Steering TaC (rock salt) towards a target Young's modulus through the pressure

At what pressure does the Young's modulus of TaC (rock salt) reach 558.3 GPa, to within 2.0 GPa? Calculations with PBEsol in VASP answer the question. Only certain settings are open to the calculations here, namely 0, 2, 4, 6 and 8 GPa.

At 8 GPa, the starting point, the result is 594.8 GPa. The search began at an extreme setting, and the result came out too high. That leaves settings on one side only. Trying 6 GPa next gives 585.8 GPa. The linear estimate from the two latest runs is about -0.1 GPa. Running at 0 GPa, the nearest possible setting, gives 557.9 GPa. The result is within the tolerance, so the search finishes after three runs.

The full sequence of calculations, as described above, is set out in the table below.

| pressure (GPa) | Young's modulus (GPa) |
|---|---|
| 8 | 594.8 |
| 6 | 585.8 |
| 0 | 557.9 |